At which share of Ge replaced by Si does the band gap of Ge3N4 (P6_3/m) come to 5.58 eV, within 0.05 eV? The question was answered with HSE06 calculations carried out in VASP 6.6.1. The calculations start from structures that had already been relaxed with PBE. Runs are available at 0, 33.3, 50, 83.3 and 100 % and at no other settings, which means the setting in question can only be one of these.

At 33.3 %, the first value obtained is 4.21 eV. As the result is too low and the direction of change is not yet known, the next run is placed at 50 %, which yields 4.63 eV.

A straight line through the last two runs reaches the target at about 88 %, so the nearest available setting, 83.3 %, is taken next and gives 5.47 eV. The result moved toward the target without reaching it, so the search goes on to 100 %, where the value is 5.71 eV. The search ended without a setting inside the tolerance. Between the neighbouring settings 83.3 % and 100 %, the results bracket 5.58 eV, yet both miss it by too much. The closest is 83.3 % with 5.47 eV, while linear interpolation places the target near 91 %.